The task is to find which of 12 crystals that contain fluorine has a density of 5.441 g/cm³, to within 0.200 g/cm³. The density is calculated for one candidate at a time with PBE in VASP 6.6.1. Each candidate's mean atomic mass is known in advance, as shown here.

```
candidate,mean atomic mass (u)
BeAg2F4 (I4/mmm),43
Ag2Cl3F (P6/mmm),57
DyBe2F2 (P4/mmm),44
BeGe6F3 (Im-3m),50
KF (P-3m1),29
CaMg2F (P6_3/mmc),27
ScTa3F (Cmmm),121
GdYF (P-6m2),88
Y3Si2F (P6mm),57
Si3F4 (F-43m),23
Zn4F3 (Im-3m),46
NaWF3 (cubic perovskite),53
```

Earlier results for crystals that contain fluorine show that those with a higher mean atomic mass mostly have a higher density. This guides the choice of candidates. The first candidate is BeGe6F3, with a density of 2.713 g/cm³. Next comes GdYF, chosen for its higher mean atomic mass of 88 u because the last result was too low, and it yields 5.358 g/cm³. This crystal meets the requirement, and no further candidates need checking.